### A worked example: setting the work function of InAsS4 (single layer) through the biaxial strain in its plane

We wish to determine the biaxial strain in its plane that brings the work function of InAsS4 (single layer) to 6.21 eV, to within 0.01 eV. The calculations are made in GPAW with PBE. It should be kept in mind that runs are possible at 0, +1, +2 and +4 % and at no other settings.

The first run, at +4 %, gives 6.37 eV. Since the first run sat at the edge of the available settings and its value was too high, the remaining settings all lie on one side. Of these, +1 % is tried next and gives 6.21 eV. The result meets the target of 6.21 eV within the tolerance, and no further runs are needed.